Finding the biaxial strain in the (110) plane at which LiH2N (I-4) reaches the wanted minimum direct gap

We look for the biaxial strain in the (110) plane at which LiH2N (I-4) has a minimum direct gap of 3.508 eV, within 0.008 eV. All runs use PBEsol in SIESTA 5.4.2. Runs are possible only at -4.5, -3, -1.5 and 0 %.

Starting at -3 % gives 3.484 eV.

This falls short of the target. To learn the direction, we run at -4.5 % and get 3.523 eV. The target of 3.508 eV lies between the results for -4.5 % and -3 %, which are neighbouring settings, but neither result is within tolerance. The closest is -4.5 %, with 3.523 eV. A straight line between the two results reaches the target at about -3.9 %.